To find which of 14 crystals that contain gold reaches a density of 16.137 g/cm³ within 0.400 g/cm³, we ran PBEsol calculations in VASP 6.6.1, one candidate at a time.

The candidates and their already known mean atomic masses were as follows.

```
candidate              mean atomic mass (u)
Cu3Au (Fm-3m)                            97
AuPt (Cmmm)                             196
HfGaAu (half-Heusler)                   148
CrAuTe2 (P-3m1)                         126
InCuAgAu (P4/mmm)                       121
CuAuBr2 (R-3m)                          105
MnAu3 (Cu3Au type)                      161
La2AuPdSi4 (Amm2)                        87
Mg2AlAuTe4 (I-42m)                       98
Ti4ZnAu (C2/m)                           76
Cu3AuO2 (R-3m)                           70
InCuAu (P-6m2)                          125
NiAgAu4Sn6 (P3m1)                       139
Au2BrCl (P3m1)                          127
```

Earlier results had shown that, for crystals that contain gold, the mean atomic mass and density mostly rise together, a higher mean atomic mass going with a higher density. This informed the choice.

The search began with CuAuBr2. Its density was 8.617 g/cm³. Since the result was too low, we chose MnAu3, with a higher mean atomic mass (161 u). Its result was 16.266 g/cm³. The result was within the tolerance, and the search ended with this crystal.